### Setting the density of InNi2Sb (Heusler) by varying the pressure

Sought: the pressure that brings the density of InNi2Sb (Heusler) to 9.27 g/cm³, within 0.03 g/cm³. Each run uses MACE-MPA-0 in MACE. The available settings are 0, 2, 4, 6 and 8 GPa. No other setting can be run.

The search begins at 0 GPa, with a result of 8.96 g/cm³. It is known that pressure raises the density. Because the current value is too low, the next run used 4 GPa and obtained 9.27 g/cm³. This is within the tolerance. The search is complete after two runs.